## Number of layers required for a given minimum direct gap in Al2SeS (R3m)

Task: find the number of layers at which Al2SeS (R3m) has a minimum direct gap of 2.49 eV (tolerance 0.01 eV). Calculations are run with PBE+D3(BJ) in VASP 6.6.1. Runs are possible only at the following settings: 1, 2, 3 and 4 layers.

Starting at 4 layers, a value of 2.45 eV is found. 3 layers was chosen next, because the first run, made at one end of the range, had given a value that was too low and left settings on only one side. It gave 2.49 eV. The target of 2.49 eV is met at 3 layers (2.49 eV). Total: two runs.